GeSnS4 (I-4): finding the biaxial strain in the (100) plane that gives the wanted minimum optical phonon frequency

At what biaxial strain in the (100) plane does the minimum optical phonon frequency of GeSnS4 (I-4) come to 84.3 cm⁻¹ within 0.9 cm⁻¹? I determined this with r2SCAN calculations in the unnamed plane-wave code. The available runs cover 0, +1.5, +3 and +4.5 % and nothing in between.

The run at +3 % comes out at 78.1 cm⁻¹. That is too low, and one run does not tell me which way to go, so I try +4.5 % next. It gives 74.7 cm⁻¹.

By a linear estimate from the last two runs, the target lies near +0.3 %. I run the closest available setting, 0 %, and get 86.8 cm⁻¹. A straight line through the last two runs reaches the target at about +0.9 %. The nearest setting available is +1.5 %, which gives 82.1 cm⁻¹. I found no setting that works. 0 % and +1.5 % are neighbouring settings, and the target of 84.3 cm⁻¹ lies between their results, but neither result is within the tolerance. The closer one is +1.5 %, at 82.1 cm⁻¹. A straight line between the two results reaches the target at about +0.8 %.